Determination of the pressure at which NaLaSn2O6 (Fm-3m) attains a target density

The question addressed was at which pressure the density of NaLaSn2O6 (Fm-3m) attains 6.62 g/cm³, within 0.02 g/cm³. It was answered by LDA calculations performed with VASP 6.6.1. Only the settings 0, 2.5, 5, 7.5 and 10 GPa can be used for the runs.

The starting point was 0 GPa, for which 6.44 g/cm³ was found.

So far the result is too low. It is known that pressure raises the density. Accordingly, 5 GPa is chosen as the next setting, and 6.61 g/cm³ is obtained.

The tolerance is met, and the search is concluded with two runs in total.